This search looks among 12 crystals of space group C2/m for one whose formation energy is −0.3374 eV/atom within 0.0700 eV/atom, calculating candidates one by one with HSE06 in the unnamed code. The mean nearest-neighbour distance of each candidate is known from earlier calculations and is listed in the following table.

```
candidate   mean nearest-neighbour distance (Å)
CoRu5Sn6                                  2.661
Sn5PbS6                                   2.863
AlGa2Au3O6                                1.979
Ba3MoO6                                   2.134
NiCuAu2Sn4                                2.620
Y2C3N6                                    1.420
Sn5PbTe6                                  3.168
AlNi2Cu3O6                                1.850
TaCu5                                     2.562
Ba2Cu2O3                                  1.995
Al5Cu                                     2.770
Sn5PbSe6                                  2.987
```

The choice of candidates was guided by earlier results for crystals of space group C2/m, in which a larger mean nearest-neighbour distance mostly came with a higher formation energy.

The first calculation, for Ba2Cu2O3, yields −1.7490 eV/atom. Since the result lies below the target, we turn to a crystal with a larger mean nearest-neighbour distance, namely Sn5PbS6 (2.863 Å), which yields −0.3825 eV/atom. That places it within the tolerance, and the search concludes after two runs.